## Sn (diamond): biaxial strain in the (001) plane needed for a given volume per atom

For Sn (diamond), the question is which biaxial strain in the (001) plane gives a volume per atom of 36.0 Å³ within 0.1 Å³. Each run is a PBEsol calculation in VASP 6.6.1. Calculations are available only at -3, -1.5, 0, +1.5 and +3 %.

A first calculation at -1.5 % yields 34.5 Å³. The last result is too low. As stretching a crystal usually gives it more volume, the next candidate is +1.5 %, whose run gives 35.5 Å³. The last two results, joined by a straight line, point to about +3.0 %. At +3 %, the nearest setting, the result is 35.9 Å³. The result lies within the tolerance, and the search stops here.